# Screening crystals of four elements for a set band gap

Here we ask which of 13 crystals of four elements comes within 0.2 eV of a band gap of 4.2 eV. Calculations with RPBE in SIESTA are run for one candidate after another. The structures used here come from an earlier relaxation with LDA. For every candidate, the mean atomic mass is known in advance and listed below.

```
candidate,structure,mean atomic mass (u)
MgTiBi2O6,R3,58.6
Si3GeN4O2,P1,24.5
GaInSbAs,R3m,95.3
Sr2HfSnO6,I4/m,56.8
SnPbBi2O6,R3,84.0
Ti3Pd3Si2Ge,P-62m,65.7
Rb2CaCdCl6,P4/mmm,53.6
Sc3AlInN5,I4mm,34.7
Ti3Ir3Si2Ge,P-62m,94.3
NaAg2AsS4,I-42m,55.2
Mn6ZnAgN2,P4/mmm,53.1
SiGeN2O,P2_1,28.9
Li2Bi2Se3S,Imm2,87.6
```

We can use what earlier results tell us about crystals of four elements. In these, the ones with a higher mean atomic mass mostly have a smaller band gap, and this steers the search.

The first candidate is Ti3Pd3Si2Ge, and its band gap comes out at 0.0 eV. Too low. The next candidate should have a lower mean atomic mass, so we pick SiGeN2O, with 28.9 u, and get 4.2 eV. This is the crystal that meets the target, found after two runs.